The task: find the strain along [110] under uniaxial stress at which Hg2Pt (P4/mmm) has a transverse strain of 0.62 %, to within 0.10 %. Each run is an r2SCAN calculation in VASP 6.6.1. Only the settings -3, -1.5, +1.5 and +3 % are available for runs.

The search begins at −3 %, which gives 1.24 %. The value is too high. Since a crystal that is stretched in one direction usually shrinks across it, the next setting to try is +1.5 %, which gives −0.63 %. From the last two runs, a linear estimate puts the target at about −1.5 %. At −1.5 %, the nearest available setting, the result is 0.62 %. This meets the target within the tolerance, and the search ends.

The table below lists all runs described above, in the order in which they were made.

```
strain (%)  transverse strain (%)
−3                           1.24
1.5                         −0.63
−1.5                         0.62
```